At which biaxial strain in the (001) plane does the density of Sr2NbRuO6 (I4/m) reach 6.18 g/cm³, within 0.01 g/cm³? We answer this with PBEsol calculations in VASP. The available settings are -1.6, -0.8, 0, +0.8 and +1.6 %, and no others can be used for a run.

We start at 0 % and obtain 6.25 g/cm³.

The value so far is too high. Since stretching a crystal usually lowers its density, the next run uses +0.8 %, which gives 6.18 g/cm³.

This is close enough to 6.18 g/cm³, so the search is complete after two runs.